## Setting the mean nearest-neighbour distance of KSbF6 (P4_2/mcm) by varying the pressure

We ask at which pressure the mean nearest-neighbour distance of KSbF6 (P4_2/mcm) reaches 1.9638 Å, within 0.0030 Å. We answer this with PBEsol calculations in Quantum ESPRESSO 7.5. Calculations are available only at 0, 2.5, 5 and 10 GPa.

We begin with 0 GPa, which gives 1.9989 Å. The current result is too high. It is known that pressure usually brings the atoms closer together. This points to 2.5 GPa, which yields 1.9774 Å. Fitting a straight line to the last two points gives roughly 4.1 GPa. The nearest setting we can use is 5 GPa. It returns 1.9633 Å. The target, 1.9638 Å, is thus met within the tolerance. In total the search took three runs.